Target: a minimum direct gap of 2.17 eV, within 0.20 eV. Candidates: 13 crystals of space group C2. Each is calculated in turn with PBE, using CP2K 2026.2. All calculations use structures relaxed earlier with PBEsol.

Known beforehand is the mean atomic mass of every candidate:

```
candidate    mean atomic mass (u)
Al3InHg2Se8                    88
Zr3Si3N8                       34
Ti2GeO6                        29
Si3CO8                         19
ZnGa2Se2S2                     61
WSi3O8                         33
Li4YTaO6                       33
ZrWBi2O8                       68
Y2TaNbO8                       48
Si3Ge3N8                       30
HfSi2O6                        37
Hf3Si3N8                       52
MgGa2Se2S2                     55
```

Since earlier results for crystals of space group C2 mostly pair a higher mean atomic mass with a smaller minimum direct gap, the search is guided by the mean atomic mass. The first candidate is Y2TaNbO8. Its minimum direct gap comes out as 3.89 eV. Since the value is too high, the next candidate has a higher mean atomic mass: ZrWBi2O8, with 68 u. Result: 2.17 eV. This crystal meets the target 2.17 eV, and the search ends.